This section searches 9 crystals of space group Pmm2 that contain phosphorus for a band gap of 1.03 eV ± 0.06 eV. Calculations use HSEsol in VASP, one candidate at a time. All structures had been relaxed beforehand using PBEsol.

The candidates and their known mean atomic mass:

| candidate | mean atomic mass (u) |
|---|---|
| Ga2In2AsP3 | 67.1 |
| AgAsPI | 85.2 |
| Ga2In2SbP3 | 73.0 |
| AlInSbP | 73.6 |
| Al4SbAsP2 | 45.8 |
| GaInAsP | 72.6 |
| Mg3AsP | 35.8 |
| AuAsPI | 107.4 |
| CuAsPI | 74.1 |

Trend used for selection, valid for crystals of space group Pmm2 that contain phosphorus: a higher mean atomic mass usually goes with a smaller band gap, according to earlier results.

1. The first candidate is Al4SbAsP2. Its band gap is 1.15 eV.
2. Too high. Next candidate with a higher mean atomic mass: Ga2In2AsP3 (67.1 u), result 1.38 eV.
3. Ga2In2AsP3 does not follow the rule of thumb: its result lies further from the target. Mean atomic mass alone does not determine the outcome. Since the value is above the target, CuAsPI is chosen for its higher mean atomic mass (74.1 u). Result: 0.00 eV.
4. A straight line through the last two results puts the target at a mean atomic mass of about 68.9 u. Of the candidates left, GaInAsP comes nearest, at 72.6 u, and it gives 1.06 eV.

The result matches 1.03 eV, so this crystal is the one sought. The search ends after four runs.